Here we search for the number of layers that brings the ionisation energy of MoS2 (P6_3/mmc) to 5.35 eV, to within 0.03 eV. Each trial is a calculation with PBE in PySCF 2.15.1. The geometry of each crystal was taken from a previous relaxation, which used PBE+D3(BJ) as its method. Only 1, 2, 3 and 4 layers are available as settings for the runs, and any answer must be chosen from among them.

The first run is made at 1 layer and gives a value of 5.85 eV. Since the first run sat at the edge of the available settings and its value was too high, all remaining candidates lie on one side. Of these, 3 layers comes next, and it gives 5.22 eV. One of the runs at 1 layer and 3 layers is above the target and the other below, so we choose 2 layers in between. The result is 5.34 eV. That result is close enough to the target, 5.35 eV, and the search ends after three runs.